The task is to find which of 12 crystals that contain magnesium has a minimum direct gap of 5.614 eV, within 0.200 eV. For this, the minimum direct gap of one candidate after another is calculated with WC, using GPAW. For each candidate, the volume per atom has been calculated before. The values are as follows.

```
candidate         structure  volume per atom (Å³)
MgO               rock salt                   9.4
LiMgSb               P6_3mc                  23.7
MgZnCdTe3              P3m1                  31.6
MgTiO3     cubic perovskite                  11.0
SrMgF4               P4/mmm                  13.0
Mg2SeS                P-4m2                  24.3
MgCO3                  R-3c                   9.3
Ca2MgS3               P-3m1                  20.7
Mg4PCl5               P-62m                  24.3
MgGeP2                I-42d                  22.0
Ca2MgSe3              P-3m1                  23.6
KMgSb                P4/nmm                  31.2
```

Earlier results for crystals that contain magnesium show that those with a larger volume per atom mostly have a smaller minimum direct gap. This is used to guide the choice of the next candidate.

The calculation is first made for Mg4PCl5, giving 2.774 eV.

The value is too low. The next candidate is therefore MgTiO3, whose volume per atom of 11.0 Å³ is smaller, and 2.296 eV is found for it.

With MgTiO3, the search has moved away from the target, contrary to the rule of thumb. Volume per atom is thus only a rough guide, and further candidates are tried. A smaller volume per atom should bring the value up, so MgCO3 is chosen, with 9.3 Å³. Its result is 5.664 eV.

This crystal is therefore the one that was looked for, and the search is complete.